## Crystals that contain tellurium screened for a target minimum direct gap

From a set of 10 crystals that contain tellurium, a crystal with a minimum direct gap of 1.7 eV (tolerance 0.1 eV) is sought. The calculations are carried out with PBEsol in the unnamed plane-wave code, for one candidate at a time. The formation energy of each candidate is known from earlier calculations and is listed below.

```
candidate,structure,formation energy (eV/atom)
Sc2GeTe,I-42d,-0.4713
Pb4TeSe2S,P3m1,-0.3418
Pb4Te2SeS,P2/m,-0.4483
Mg4TeS3,Pm,-1.2551
Mg4Te3Se,P-4m2,-0.9112
Ca2MgTeO6,Fm-3m,-2.2965
Mg7ZnTe2Se6,Amm2,-1.0285
MgZn2Te3,P3m1,-0.5243
MgSn2Pb3Te6,C2/m,-0.4124
MgZnHgTe3,Imm2,-0.4386
```

The search is guided by earlier results for crystals that contain tellurium: in these, a higher formation energy is mostly accompanied by a smaller minimum direct gap.

Pb4Te2SeS is taken as the starting candidate, and its minimum direct gap is found to be 0.4 eV. Too low. The search turns to Mg4TeS3, whose formation energy of -1.2551 eV/atom is lower, and finds 2.0 eV. Linear estimation from the two latest results points to a formation energy near -1.1038 eV/atom. The remaining candidate closest to this is Mg7ZnTe2Se6 (-1.0285 eV/atom), for which the result is 1.7 eV. The deviation from the target is within the tolerance, which identifies this crystal as the one sought.